Sought: the biaxial strain in the (001) plane that brings the volume per atom of Mo2N (I4_1/amd) to 12.069 Å³, within 0.030 Å³. Each run uses PBEsol in VASP. Only the settings -2.4, -1.2, 0, +1.2 and +2.4 % are available for calculation, and no values in between can be run.

The first run, at -2.4 %, gives 11.498 Å³. It is known that stretching a crystal usually gives it more volume. Because the current value is too low, the next run used -1.2 % and obtained 11.647 Å³. Drawing a straight line through the last two results puts the target near +2.2 %. The run at +2.4 %, the nearest setting, gives 12.056 Å³. Since the result is within the tolerance, the search ends.